## Matching a required volume per atom within crystals of space group Fm-3m that contain indium

Which of 10 crystals of space group Fm-3m that contain indium has a volume per atom of 18.82 Å³, within 1.00 Å³? Volume per atom is calculated for one candidate at a time with PBE in SIESTA.

The candidates and their known mean atomic mass:

| candidate | mean atomic mass (u) |
|---|---|
| Cs2InSbBr6 | 98 |
| La2ScInO6 | 53 |
| Li3In | 34 |
| Cs2InAuBr6 | 106 |
| Na2LiInF6 | 28 |
| Sc6InSnC2 | 53 |
| K2InAuCl6 | 60 |
| Ca3In | 59 |
| Cs2YInBr6 | 95 |
| Cs2InBiBr6 | 107 |

Trend used for selection, valid for crystals of space group Fm-3m that contain indium: a higher mean atomic mass usually goes with a larger volume per atom, according to earlier results.

The first candidate is Ca3In. Its volume per atom is 32.83 Å³.

The value is too high. Na2LiInF6, whose mean atomic mass is lower at 28 u, is calculated next and gives 13.63 Å³.

Fitting a straight line to the last two points gives a mean atomic mass of about 36 u. Li3In, at 34 u, is the nearest match left. It yields 18.48 Å³.

The result matches 18.82 Å³, so this crystal is the one sought. The search ends after three runs.